### Finding a crystal with a wanted longitudinal speed of sound among crystals of space group I-42m

The question is which of 12 crystals of space group I-42m reaches a longitudinal speed of sound of 4.190 km/s, with a tolerance of 0.080 km/s. PBEsol calculations in VASP test one candidate at a time.

Known for all candidates is the mean atomic mass, listed here:

```
candidate   mean atomic mass (u)
Li3NbO8                    20.14
GaInCu2S4                  54.98
Rb2KTaO8                   43.25
Mg2AlAgTe4                 86.73
Cu2ZnSnSe4                 78.38
Rb2KVO8                    32.41
Rb2KNbO8                   35.91
MgZn2CdS4                  49.46
In4GeSb2Te                112.88
InAgHg2Te4                141.78
MgZn2CdO4                  41.43
Cu2HgSiTe4                108.27
```

Earlier results for crystals of space group I-42m show that those with a higher mean atomic mass mostly have a lower longitudinal speed of sound, and this guides the choice.

Calculated first, Cu2HgSiTe4 gives a longitudinal speed of sound of 3.624 km/s.

That is too low, so a crystal with a lower mean atomic mass comes next: Mg2AlAgTe4, with 86.73 u. It gives 3.642 km/s.

Since the value is too low, GaInCu2S4 follows, with its lower mean atomic mass of 54.98 u. The result is 5.131 km/s.

The last two results, joined by a straight line, suggest a mean atomic mass of about 75.04 u. Among the remaining crystals, Cu2ZnSnSe4 at 78.38 u is closest. It gives 4.163 km/s.

This crystal meets the target within the tolerance, which ends the search.